For 13 crystals of three elements, the task is to find one whose minimum direct gap equals 0.867 eV within 0.100 eV, by calculating the minimum direct gap of single candidates in GPAW 26.7.0 with PBE. These calculations start from structures relaxed with a different method, PBEsol.

For guidance, the mean atomic mass of every candidate, known in advance, is tabulated below.

| candidate | structure | mean atomic mass (u) |
|---|---|---|
| ZrHfO4 | P-4m2 | 55.62 |
| KNbO3 | cubic perovskite | 36.00 |
| GaAlAs2 | Cm | 61.64 |
| Al4GaSb5 | Imm2 | 78.65 |
| Pb2TeS | R-3m | 143.51 |
| Al5GaN6 | P3m1 | 24.06 |
| Ga2AsP | Pmn2_1 | 61.34 |
| Mg3ZnO4 | Pmm2 | 25.29 |
| Zn6SeS5 | P3m1 | 52.63 |
| MgGeO2 | Amm2 | 32.23 |
| Zr3HfO8 | Pmm2 | 48.35 |
| ScAl2N3 | I-4m2 | 23.49 |
| ZnCd2Te3 | Imm2 | 112.17 |

Among crystals of three elements, a higher mean atomic mass has mostly been found together with a smaller minimum direct gap in earlier results, and the search is guided accordingly.

A first calculation for Al4GaSb5 gave a minimum direct gap of 1.142 eV. To bring the value down, the search moved to a higher mean atomic mass: ZnCd2Te3, with 112.17 u, gave 0.868 eV. The search concludes with ZnCd2Te3, for which 0.868 eV is obtained, within tolerance of the target.